### Adjusting strain along [110] under uniaxial stress to reach a set density for Ba2ZnWO6 (Fm-3m)

Task: find the strain along [110] under uniaxial stress at which the density of Ba2ZnWO6 (Fm-3m) reaches 7.80 g/cm³, within 0.01 g/cm³. Calculations use PET-MAD-S 1.6+D3(BJ) in UPET. The search is confined to -2.4, -1.2, 0, +1.2 and +2.4 %, since runs are possible at these settings only.

A first run at -2.4 % gives a value of 7.83 g/cm³. Status: the value is too high. It is known that stretching a crystal usually lowers its density. Setting 0 % lies on the side this indicates, and its result is 7.76 g/cm³. A straight line through the two latest points meets the target near -1.4 %, so -1.2 % is chosen. Result: 7.80 g/cm³. This is within tolerance of the target, and the search ends.